Ge3N4 (Fd-3m): choice of strain along [001] under uniaxial stress for a target mean nearest-neighbour distance

For Ge3N4 (Fd-3m), the strain along [001] under uniaxial stress is varied until the mean nearest-neighbour distance comes within 0.001 Å of 1.935 Å. All runs use PBEsol in GPAW 26.7.0. Calculations can be run at -1.5, 0, +1.5 and +3 % and at no other settings.

The first run, at 0 %, gives 1.930 Å. The last result was too low. The choice of the next setting follows from the fact that stretching a crystal usually moves its atoms apart. That setting is +3 %. It yields 1.935 Å. That is within the allowed distance from 1.935 Å. The search is complete.